## Search over share of La replaced by Y for a target lattice parameter a in LaN (rock salt)

The aim is to determine the share of La replaced by Y for which LaN (rock salt) attains a lattice parameter a of 5.124 Å, within a tolerance of 0.020 Å. The calculations are carried out in VASP 6.6.1 with r2SCAN. Calculations are available only at the following settings: 0, 25, 50, 75 and 100 %.

Starting at 25 %, the value obtained is 5.212 Å. Being too high, this value calls for a second run, since the direction cannot be inferred from one point. At 75 % the result is 5.013 Å. A linear estimate based on the last two results places the target near 47 %. The closest setting that can be used is 50 %, and it yields 5.117 Å. This lies within the tolerance around the target of 5.124 Å, and the search ends after three runs.

For reference, all runs are summarised below in chronological order.

| share replaced (%) | a (Å) |
|---|---|
| 25 | 5.212 |
| 75 | 5.013 |
| 50 | 5.117 |